The question is at which strain along [0001] under uniaxial stress the maximum zone-centre phonon frequency without LO shift of Al2InAs3 (P3m1) reaches 359.93 cm⁻¹, within 0.50 cm⁻¹. Calculations with PBEsol in the unnamed code answer it. Runs can be carried out at 0, +0.8, +1.6 and +2.4 % and at no other settings.

The first setting tried is +1.6 %. The calculation gives 356.40 cm⁻¹. The first value lies below the target. One run cannot tell which way to move. A second run at +0.8 % gives 359.87 cm⁻¹. This is within the tolerance of the target. The search stops here.